**Finding the biaxial strain in the (100) plane that gives TaV3O8 (Cmmm) its target volume per atom**

The question for TaV3O8 (Cmmm) is at which biaxial strain in the (100) plane its volume per atom reaches 10.152 Å³, within 0.030 Å³. We answer it with PBEsol calculations in VASP 6.6.1. The settings available for runs are -1.6, -0.8, 0, +0.8 and +1.6 %, and only those.

Starting point: 0 %, which gives 10.226 Å³. So far the result is too high. We know that stretching a crystal usually gives it more volume, so that points to -0.8 % as the next setting. It gives 10.092 Å³. No setting hits the target. The target of 10.152 Å³ falls between the results for -0.8 % and 0 %, but neither lands within the tolerance. The closest is -0.8 %, at 10.092 Å³. A straight line between the two puts the target at roughly -0.44 %.